Calculations with GPAW at the LDA level were carried out candidate by candidate to find which of 13 crystals that contain selenium has an effective hole mass of 0.186 mₑ within 0.030 mₑ. Prior to these calculations, all structures were relaxed with PBE+D3(BJ). For each candidate, the table below gives the minimum direct gap obtained in earlier calculations.

\begin{tabular}{lrr}
\hline
candidate & structure & minimum direct gap (eV) \\
\hline
In2SeS & P-3m1 & 0.4 \\
GaSe & P6\_3/mmc & 0.6 \\
Mo2TeSeS2 & Cm & 1.2 \\
Sn3SeS5 & Cm & 0.9 \\
W2Mo2SeS7 & P3m1 & 1.1 \\
ZrSn4Se2S8 & P3m1 & 1.0 \\
Ga3SeS2 & C2/m & 1.0 \\
WSeS & R3m & 1.8 \\
W4Se7S & Pm & 1.0 \\
W3MoSe4S4 & Pm & 1.2 \\
W2Se3S & Pmn2\_1 & 1.1 \\
ScBi2SbTe4Se2 & Pm & 0.7 \\
Hf2Sn2SeS7 & P3m1 & 1.0 \\
\hline
\end{tabular}

The choice among the candidates is guided by earlier results for crystals that contain selenium, in which a larger minimum direct gap mostly came with a larger effective hole mass.

Calculated first, Ga3SeS2 has an effective hole mass of 0.280 mₑ. With the result above the target, we turned to Sn3SeS5, whose minimum direct gap of 0.9 eV is smaller, and found 0.746 mₑ. For Sn3SeS5, the result moved away from the target rather than toward it, indicating that more than the minimum direct gap is at play. Being too high, this led us to a candidate with a smaller minimum direct gap, namely In2SeS (0.4 eV), for which the calculation gives 0.124 mₑ. As the result is too low, GaSe was taken next because of its larger minimum direct gap, 0.6 eV, and it gives 0.170 mₑ. This matches the target of 0.186 mₑ within the tolerance, so this crystal is the one in question.